Which of the crystals that contain niobium has the formation energy we need

We are looking among 10 crystals that contain niobium for one with a formation energy of -0.505 eV/atom, to within 0.100 eV/atom. Each candidate is calculated separately with PBEsol in Quantum ESPRESSO 7.5.

The table below lists the volume per atom of each candidate, taken from earlier calculations.

| candidate | volume per atom (Å³) |
|---|---|
| TaNbRu2 (Heusler) | 15.441 |
| NbO2 (C2/m) | 13.328 |
| CsLaTiNbO6 (F-43m) | 12.861 |
| TaNbW2 (Cmm2) | 16.487 |
| TaNb2P3 (Cmmm) | 15.875 |
| Nb2VN3 (P-6m2) | 9.941 |
| Nb4P2O (P-6m2) | 15.370 |
| Nb2InCoS2 (Pm) | 15.900 |
| TiNb (I4_1/amd) | 16.947 |
| NbVN2 (P4/mmm) | 9.590 |

Among crystals that contain niobium, a larger volume per atom mostly goes with a higher formation energy, according to earlier results. This tells us where to look first.

We begin with TaNb2P3 and obtain -0.654 eV/atom.

Too low. The next candidate is Nb2InCoS2, with a larger volume per atom of 15.900 Å³, and it gives -0.566 eV/atom.

That is within the tolerance, so this is the crystal we were looking for.